The mean nearest-neighbour distance of Ta3Nb2VAs3P3 (C2) as a function of strain along [001] under uniaxial stress

The question is at which strain along [001] under uniaxial stress the mean nearest-neighbour distance of Ta3Nb2VAs3P3 (C2) reaches 2.5450 Å, within 0.0006 Å. Calculations with PET-OMat-S in UPET answer it. Calculations are available only at 0, +1.5, +3 and +4.5 %, so the answer must be chosen from these settings.

The search begins at 0 % with a value of 2.5334 Å. It is known that stretching a crystal usually moves its atoms apart. The present value is too low, so the search moves to +3 % and obtains 2.5422 Å.

A linear estimate places the target at about +4.0 %. At +4.5 %, the nearest available setting, the result is 2.5450 Å. This meets the target of 2.5450 Å within the tolerance, and no further runs are needed.